The question is which of 11 crystals that contain aluminium reaches an elastic constant C11 of 201.95 GPa, within 10.00 GPa. We answer it by calculating one candidate after the other with PET-OMat-S in UPET.

Earlier calculations give the following values of mean nearest-neighbour distance for the candidates.

| candidate | structure | mean nearest-neighbour distance (Å) |
|---|---|---|
| AlGaIn4Sb6 | P3m1 | 2.78 |
| Al3CoIr4 | P3m1 | 2.56 |
| Sc2AlIn2N5 | R3m | 2.23 |
| Al6CoNi4Pt | P4/mmm | 2.51 |
| Al4InSb2As3 | R3m | 2.56 |
| Al2Au | CdI2 type | 2.69 |
| Al2Ga3Bi2Sb3 | R3m | 2.71 |
| Zr4AlN3 | P6_3/mmc | 2.37 |
| AlGa5Sb3As3 | R3 | 2.55 |
| Ti4Al3CoCu8 | P4/mmm | 2.57 |
| Al4PN3 | P-43m | 2.00 |

Earlier results for crystals that contain aluminium show that those with a larger mean nearest-neighbour distance mostly have a lower elastic constant C11. We use this to guide the choice. The first candidate is AlGaIn4Sb6, and its elastic constant C11 comes out as 64.94 GPa. Too low, then, and so the next candidate should have a smaller mean nearest-neighbour distance. We take Al6CoNi4Pt (2.51 Å) and find 205.44 GPa. This is the crystal we were looking for, and the search ends here after two runs.